## A step-by-step screen of crystals that contain oxygen for a wanted maximum zone-centre phonon frequency without LO shift

The task is to pick out, from 12 crystals that contain oxygen, one that has a maximum zone-centre phonon frequency without LO shift of 1035 cm⁻¹ within 20 cm⁻¹. We calculate the maximum zone-centre phonon frequency without LO shift for a single candidate at a time with SevenNet-0, run in SevenNet 0.13.0.

Earlier calculations have already provided the mean nearest-neighbour distance for every candidate, as shown in the table below.

| candidate | structure | mean nearest-neighbour distance (Å) |
|---|---|---|
| LaScO3 | I4/mcm | 2.162 |
| HfSi2GeO8 | I-4m2 | 1.707 |
| Sr3HfTi2O9 | P4/mmm | 2.145 |
| HgSnCO | R3m | 2.125 |
| TiGe2O6 | C222 | 1.758 |
| HfSi2GeO8 | Cm | 1.794 |
| LuY2ClO4 | P4/mmm | 2.348 |
| MgCd2CoO4 | P3m1 | 2.061 |
| Ce2SiSnO8 | I-4m2 | 1.892 |
| Ba4ZrSn3O12 | Im-3m | 2.270 |
| ScTaPb2O6 | Pmm2 | 2.095 |
| SrSnSO2 | P4/mmm | 2.339 |

To choose among the candidates, we rely on earlier results for crystals that contain oxygen. In those, a larger mean nearest-neighbour distance has mostly been accompanied by a lower maximum zone-centre phonon frequency without LO shift.

Our first choice is LuY2ClO4. Its maximum zone-centre phonon frequency without LO shift turns out to be 556 cm⁻¹. The result is too low. Following our rule, we turn to HfSi2GeO8 (I-4m2), which has a smaller mean nearest-neighbour distance of 1.707 Å, and obtain 1026 cm⁻¹. Since this result falls within the tolerance, we have found the crystal that matches 1035 cm⁻¹, after two runs.